Search over biaxial strain in the (010) plane for a target volume per atom in RuSbAs (Pmn2_1)

Our aim was to locate the biaxial strain in the (010) plane at which RuSbAs (Pmn2_1) has a volume per atom of 19.422 Å³, allowing a deviation of 0.060 Å³, and we did this through a series of PBE calculations in VASP 6.6.1. Our runs are restricted to -2, -1, 0, +1 and +2 %, which means any answer must come from among these points.

At +1 %, the first calculation returned 19.767 Å³. The value obtained so far was too high, and since stretching a crystal usually gives it more volume, the search moved to -1 %, which gave 19.152 Å³.

A straight line through the last two runs reaches the target at about -0.1 %. The nearest available setting is 0 %, and the run there gave 19.457 Å³. Since this is within the tolerance, the search was complete.

The runs discussed in this report are summarised below, arranged in the order in which they were performed.

| strain (%) | volume per atom (Å³) |
|---|---|
| 1 | 19.767 |
| -1 | 19.152 |
| 0 | 19.457 |